Task: find the biaxial strain in the (0001) plane at which the band gap of Mg2ZnO3 (P-3m1) reaches 5.08 eV, within 0.03 eV. Calculations use HSE06@PBE in GPAW 26.7.0. The crystal structures were relaxed beforehand with LDA. The run grid is fixed at -1.2, 0, +1.2 and +2.4 %. Points between these settings cannot be run.

First run, at 0 %: 5.27 eV. That is too high. One run does not show which way to go, so a second run is made at −1.2 %. It gives 5.37 eV. The last two points, joined by a straight line, hit the target near +2.3 %. Next run: +2.4 %. Result: 5.03 eV. Bracket: 0 % to +2.4 %. Next setting inside the bracket: +1.2 %. Result: 5.16 eV. No available setting hits the target. 5.08 eV lies between the results of the adjacent settings +1.2 % and +2.4 %, and both are outside the tolerance. The nearer one is +2.4 %, at 5.03 eV. A linear estimate places the target at about +1.9 %.

Table of all runs, in the order performed:

```
strain (%)  band gap (eV)
0                    5.27
−1.2                 5.37
2.4                  5.03
1.2                  5.16
```